Which of these 11 crystals of space group P3m1 has a band gap of 2.008 eV, give or take 0.100 eV? One candidate at a time, GLLB-SC calculations in GPAW answer that. Structures came from an earlier relaxation with r2SCAN. Each candidate's mean atomic mass is already available and listed here.

| candidate | mean atomic mass (u) |
|---|---|
| MgZnCd4S6 | 61 |
| Mg5HgS6 | 43 |
| Cd4HgSe5 | 105 |
| AlGa3Sb4 | 90 |
| MgZn3S4 | 44 |
| MgZn3Te4 | 91 |
| Al5InN6 | 28 |
| Si7GeC8 | 23 |
| MgZnTe2 | 86 |
| ZnTe | 96 |
| MgZn3Se4 | 67 |

The choice is guided by a trend seen in earlier results for crystals of space group P3m1: a higher mean atomic mass mostly goes with a smaller band gap.

I began with Cd4HgSe5 and got a band gap of 0.650 eV.

Since the result is below the target, I picked MgZn3Se4, with a lower mean atomic mass of 67 u, and got 2.595 eV.

A straight line through the last two results puts the target at a mean atomic mass of about 78 u. Of those left, MgZnTe2 comes nearest (86 u), and it gives 2.168 eV.

Based on a straight line through the previous two results, a mean atomic mass of about 93 u should do it. That makes MgZn3Te4 (91 u) the best choice left, and it gives 2.107 eV.

It falls within the tolerance, so the crystal has been found.